Matching a target Debye temperature within crystals that contain aluminium

To find a crystal among 9 crystals that contain aluminium with a Debye temperature of 704.52 K to within 20.00 K, sequential r2SCAN calculations were carried out in the unnamed code. The following table lists the candidates together with their mean nearest-neighbour distance, taken from earlier calculations.

| candidate | mean nearest-neighbour distance (Å) |
|---|---|
| Al2BiAs (P-4m2) | 2.56 |
| AlGaCu2O4 (P-3m1) | 1.88 |
| Ti2TaAl5 (P4/mmm) | 2.77 |
| AlGaIn2Se6 (P-6m2) | 2.58 |
| AlNi (CsCl type) | 2.48 |
| ZnAl2Te4 (P-42m) | 2.65 |
| ScAl2GaN4 (P4/mmm) | 2.04 |
| Al2RhRu (Heusler) | 2.58 |
| LiAlO2 (P4_12_12) | 1.80 |

Previous results on crystals that contain aluminium showed the mean nearest-neighbour distance and the Debye temperature mostly moving in opposite directions, those with a larger mean nearest-neighbour distance having a lower Debye temperature. This guided the search.

For ZnAl2Te4, calculated first, the Debye temperature came out as 229.86 K. The result fell short of the target, so a candidate with a smaller mean nearest-neighbour distance was calculated next. For AlGaCu2O4, with 1.88 Å, the result was 556.25 K. The value lay below the target, and the search moved to a smaller mean nearest-neighbour distance. The candidate LiAlO2, with a mean nearest-neighbour distance of 1.80 Å, gave 691.83 K. This crystal was therefore identified as the one sought, and the search ended after three runs.